Using the thickness of a film with (11-20) faces to reach a target mean nearest-neighbour distance for Ga3AlAs4 (P3m1)

In this example, the question is at which thickness of a film with (11-20) faces the mean nearest-neighbour distance of Ga3AlAs4 (P3m1) reaches 2.445 Å, within 0.001 Å. To answer it, we run calculations with SevenNet-0 in SevenNet. Keep in mind that runs can only be done at the following settings: 4, 6, 8 and 10 Å.

The first calculation, at 10 Å, gives 2.467 Å. Because we started at an extreme setting and the result was too high, there is only one direction left to go. Next comes 8 Å, which gives 2.462 Å. Right direction, not far enough. So the next setting is 6 Å, and the result is 2.458 Å. That moved toward the target but fell short. The next run is at 4 Å, further along, and gives 2.445 Å. We are now within the tolerance, which ends the search after four runs.